Electron affinity of AlN (zinc blende) as a function of thickness of a film with (110) faces

We search for the thickness of a film with (110) faces that brings the electron affinity of AlN (zinc blende) to 2.438 eV within 0.020 eV, using PBE0@PBE in GPAW. Before these runs, PBE relaxes each crystal structure. The available runs cover 6.2, 9.3, 12.4 and 15.6 Å and no settings in between.

A first calculation at 12.4 Å returns 2.348 eV. The value falls short of the target. A single run gives no direction, so we try 9.3 Å next and get 2.447 eV. That result meets the tolerance, and the search ends after two runs.